Finding the biaxial strain in the (0001) plane that gives Li2NbBiO6 (R-3) the wanted band gap

At which biaxial strain in the (0001) plane does the band gap of Li2NbBiO6 (R-3) reach 1.096 eV, within 0.010 eV? I ran PBEsol calculations in CP2K 2026.2 to find out. Structures: relaxed earlier with PBE, then used as they were. Calculations were possible at 0, +1.5, +3 and +4.5 %, and at no other settings.

First run at 0 %: 1.234 eV. The value from the first run is too high, and that run used the end setting of the range. So the only settings worth trying are on the opposite side. With +3 % the result is 1.094 eV.

This one is inside the tolerance, and the search ends with two runs. An interpolation between runs puts exactly 1.096 eV at about +2.96 %.